# Selection of a crystal with a specified density from crystals of three elements

The aim was to identify, among 10 crystals of three elements, a crystal whose density equals 4.572 g/cm³ to within 0.200 g/cm³. Calculations at the revPBE level were run with SIESTA 5.4.2 for one candidate at a time. The following table lists the candidates together with their known mean atomic mass.

| candidate | mean atomic mass (u) |
|---|---|
| Al2SbAs (P-4m2) | 62.66 |
| ZrNF (half-Heusler) | 41.41 |
| TiWO4 (Cmmm) | 49.28 |
| AuPdSn8 (C222) | 125.31 |
| Sc3AlC (Pm-3m) | 34.77 |
| CuRhO2 (I4_1/amd) | 49.61 |
| ZrTiN2 (R-3m) | 41.78 |
| TaNb5N6 (P-62m) | 60.79 |
| YRu3Si2 (P6/mmm) | 74.71 |
| TaNbRu2 (P4/mmm) | 119.00 |

Since, for crystals of three elements, a higher mean atomic mass has mostly been accompanied by a higher density in earlier results, candidates are chosen with this in view.

The calculations began with AuPdSn8, whose density came out as 7.826 g/cm³. A result above the target was obtained, so YRu3Si2 was selected, having a lower mean atomic mass of 74.71 u. The calculation gave 7.535 g/cm³. Since the last result was too high, a candidate with a lower mean atomic mass was taken. For ZrNF (41.41 u), 5.737 g/cm³ was obtained. The value exceeds the target. Accordingly, Sc3AlC, whose mean atomic mass is lower at 34.77 u, was calculated next and yielded 3.091 g/cm³. The search was ended without a match. From the results obtained so far and the rule by which the search was guided, the mean atomic mass of the wanted crystal is expected to lie between 34.77 u and 41.41 u, but none of the untried candidates falls in that interval. The closest result was obtained for ZrNF, with 5.737 g/cm³.